This brief looks among 15 crystals that contain indium for one with a Fermi velocity of 14.468 ×10⁵ m/s, with a tolerance of 0.400 ×10⁵ m/s. Runs use PBEsol in GPAW, one candidate at a time. For each candidate, the mean nearest-neighbour distance is already known from earlier calculations:

```
candidate,structure,mean nearest-neighbour distance (Å)
LaGaIn,P-6m2,2.870
InAuAs2,P4/mmm,2.685
InAgSn,Imm2,3.020
InCuAg2,I-4m2,2.847
TiInAgPd,F-43m,2.785
LiInAg2,Heusler,2.817
In2AsN,P-4m2,2.320
InCdGe,half-Heusler,2.869
GaIn,CsCl type,3.045
LiIn,R-3m,3.004
InGe,NiAs type,2.875
InP,WC type,2.762
InCuAgRu,Pmmm,2.716
InCoAu2,P3m1,2.704
InCo2Ge,Heusler,2.586
```

Earlier results for crystals that contain indium show that those with a larger mean nearest-neighbour distance mostly have a higher Fermi velocity. I use this to guide the choice.

I start with InCo2Ge, which gives 4.551 ×10⁵ m/s. That is too low, so I turn to a crystal with a larger mean nearest-neighbour distance: GaIn, at 3.045 Å. It gives 14.470 ×10⁵ m/s. The result is close enough to 14.468 ×10⁵ m/s. I take this crystal as the answer.